# Searching crystals of two elements for a target transverse speed of sound

Question: which of 11 crystals of two elements reaches a transverse speed of sound of 2.123 km/s, within 0.040 km/s? I answer it one calculation at a time, with MEAM in LAMMPS.

The mean nearest-neighbour distance of every candidate is already known from earlier calculations. I list them here.

```
candidate,structure,mean nearest-neighbour distance (Å)
Ni4Pt3,C2/m,2.5499
FeCo8,I4/mmm,2.4723
FePd,R-3m,2.6608
V4Pd5,I4/mmm,2.7014
CoCu,Pmm2,2.5134
NiCu,P4/mmm,2.5199
Fe4Co3,R3,2.4884
Co3Ni2,C2/m,2.4929
NiCu3,Cu3Au type,2.5390
AlCo,CsCl type,2.4760
Cu3Pt2,R-3m,2.5973
```

For crystals of two elements, I know from earlier results that the transverse speed of sound is mostly lower when the mean nearest-neighbour distance is larger. I pick candidates accordingly.

I start with Co3Ni2. Its transverse speed of sound comes out at 3.128 km/s.

Too high. Moving to a larger mean nearest-neighbour distance, the next choice is Cu3Pt2 (2.5973 Å), which yields 1.965 km/s.

That is below the target. Next is Ni4Pt3, with a smaller mean nearest-neighbour distance of 2.5499 Å. Result: 2.134 km/s.

This crystal meets the target. Done after three runs.